Target volume per atom for ZnPbTe2 (I4/mcm): search over pressure

We search for the pressure that brings the volume per atom of ZnPbTe2 (I4/mcm) to 25.676 Å³, allowing 0.090 Å³, using PBEsol in VASP 6.6.1. Runs are possible only at 0, 1, 2, 3 and 4 GPa, so the answer is limited to these settings.

We start at 0 GPa and obtain 27.194 Å³.

The current result is too high, and pressure lowers the volume per atom. The search accordingly continues with 2 GPa and obtains 26.168 Å³.

A straight line through the last two runs reaches the target at about 3.0 GPa. The nearest available setting is 3 GPa, which gives 25.731 Å³.

This is within the tolerance, so the search stops here.